## Screening crystals with the wurtzite structure by maximum zone-centre phonon frequency without LO shift

We search 11 crystals with the wurtzite structure for a maximum zone-centre phonon frequency without LO shift of 340 cm⁻¹, allowing 10 cm⁻¹. One candidate at a time is calculated with vdW-DF-cx in SIESTA. Previous calculations supply the volume per atom for all candidates. They are collected in the following table.

| candidate | volume per atom (Å³) |
|---|---|
| LiBr | 26.003 |
| BP | 11.924 |
| GaSb | 29.595 |
| LiCl | 21.428 |
| ZnSe | 23.302 |
| InP | 26.202 |
| LiF | 10.688 |
| CdS | 25.281 |
| LiI | 33.730 |
| GaP | 20.774 |
| InN | 16.070 |

Earlier results hold a useful trend for crystals with the wurtzite structure. Their maximum zone-centre phonon frequencies without LO shift mostly fall as their volumes per atom rise, so a larger volume per atom points to a lower maximum zone-centre phonon frequency without LO shift, and this guides the choice.

1. We start with BP and obtain 814 cm⁻¹.
2. This is too high, so the next candidate has a larger volume per atom: GaSb, at 29.595 Å³. It gives 225 cm⁻¹.
3. From a straight line through the two latest results, the target lies at a volume per atom of roughly 26.145 Å³. We take InP, with 26.202 Å³, and obtain 324 cm⁻¹.
4. Linear estimate for the volume per atom: about 25.654 Å³. The nearest remaining candidate, LiBr at 26.003 Å³, gives 344 cm⁻¹.

The match is within the tolerance, so the search over crystals is complete.